Searching among sheets that contain selenium for a wanted effective hole mass

Here we search 9 sheets that contain selenium for one with an effective hole mass of 0.790 mₑ, with a tolerance of 0.060 mₑ. Each step is an LDA calculation in SIESTA for a single candidate. The structures used here were relaxed beforehand with PBE+D3(BJ), another method. Earlier calculations give the band gap for every candidate, as shown in the following table.

| candidate | form | band gap (eV) |
|---|---|---|
| In4Se3S | 2 layers | 1.0 |
| Sb2Te2Se | single layer | 0.7 |
| Ga5InSe4S2 | 2 layers | 1.4 |
| PtSnSe2S2 | single layer | 0.7 |
| Sc2BiSbTe2Se4 | single layer | 1.4 |
| WMoSe4 | 4 layers | 0.9 |
| GeSn3Se7S | single layer | 0.4 |
| W2SeS3 | single layer | 1.8 |
| Sb2Se3 | 4 layers | 0.7 |

Among sheets that contain selenium, earlier results show that the effective hole mass is mostly larger when the band gap is larger. This guides our choice of candidate.

Our first calculation is for Ga5InSe4S2, with a result of 3.522 mₑ. Too high. The next candidate should have a smaller band gap, so we take GeSn3Se7S, at 0.4 eV, and get 0.338 mₑ. The result is below the target. Following the rule of thumb, we move to a larger band gap and choose Sb2Te2Se (0.7 eV), which gives 0.595 mₑ. From a linear estimate through the last two points, the target lay near a band gap of 0.9 eV. The nearest candidate left was WMoSe4, with 0.9 eV. Its result was 0.819 mₑ. We are now close enough to the target of 0.790 mₑ, and this crystal is the one we wanted.